## Strain along [010] under uniaxial stress and the volume per atom of KHf2BiO6 (Pmm2): locating a target value

Find the strain along [010] under uniaxial stress for which the volume per atom of KHf2BiO6 (Pmm2) equals 13.83 Å³, within 0.02 Å³. The calculations use r2SCAN and run in VASP. Only the following settings can be computed: -3, -1.5, 0, +1.5 and +3 %.

The first run is at 0 %. It gives 13.99 Å³.
The value so far is too high. We know that stretching a crystal usually gives it more volume. So the next setting is -3 %, on the side this points to. It gives 13.82 Å³.
The target of 13.83 Å³ is reached within the tolerance. The search ends after two runs.